This search targets an isotopically pure lattice thermal conductivity at 300 K of 15.9 W/(m K), within 0.3 W/(m K), for MgZnO2 (P4/mmm). The variable is the biaxial strain in the (110) plane, and PBEsol calculations in GPAW supply each value. Only the settings 0, +0.8, +1.6 and +2.4 % enter the calculations, so the answer must come from among them.

The search starts at 0 %, where the result is 18.6 W/(m K). With the first run at the edge of the range and its value too high, every remaining candidate lies on one side. The search turns to +0.8 % and obtains 16.1 W/(m K). This meets the target of 15.9 W/(m K) within the tolerance, so no further runs are needed.